The aim here is to find the biaxial strain in the (010) plane at which the volume per atom of Sc2Ga3InN6 (Pm) reaches 10.465 Å³ within 0.020 Å³, using PBEsol calculations in VASP 6.6.1. Runs are available at -1.5, -0.75, 0, +0.75 and +1.5 % and at no other settings, which means the setting in question can only be one of these.

The initial run is made at 0 % and gives 10.565 Å³. It is known that stretching a crystal usually gives it more volume. With the current value too high, this pointed the search toward -0.75 %, and the run there gave 10.454 Å³. This satisfies the tolerance, and the search is complete. Interpolated between the runs, the setting for exactly 10.465 Å³ comes to about -0.676 %.